Here I looked for the biaxial strain in the (001) plane that gives CeCo2Si2 (I4/mmm) a volume per atom of 14.36 Å³, allowing a deviation of 0.03 Å³. All runs used PBEsol in the unnamed code. Keep in mind that we can only run the calculations at -2, -1, 0, +1 and +2 %, so the answer has to be one of those settings.

Starting at 0 %, the value is 14.65 Å³. The current result is too high, and stretching a crystal usually gives it more volume. Putting those two together, the next setting to try was −2 %. It gave 14.37 Å³. This result is within the tolerance, which ends the search.